To find the strain along [1-100] under uniaxial stress at which the minimum direct gap of WS2 (R3m) comes to 4.20 eV (within 0.01 eV), I did a series of M06-2X calculations with VASP. The crystal structures were relaxed with HSE06+D3 before these calculations. The setup allows runs at 0, +0.5, +1 and +1.5 %, but not at any other setting.

At 0 %, the first result was 4.29 eV. After the first result came back too high at an end of the range, the search could only go one way. +1 % was next in line and returned 4.20 eV. With that, the target of 4.20 eV is met within the tolerance, and the search is done.